Here we look for a biaxial strain in the (0001) plane that brings the density of NiAgAsCl (R3m) to 6.57 g/cm³. The tolerance is 0.01 g/cm³. The runs use PBEsol in VASP 6.6.1. Keep the available settings in mind. They are -1.5, -0.75, 0, +0.75 and +1.5 %, and nothing in between.

We start at 0 %. The result is 6.63 g/cm³.
With the value too high, we look to what we know: stretching a crystal usually lowers its density. This points to +0.75 %, which gives 6.57 g/cm³.
That falls within the tolerance. We are done after two runs.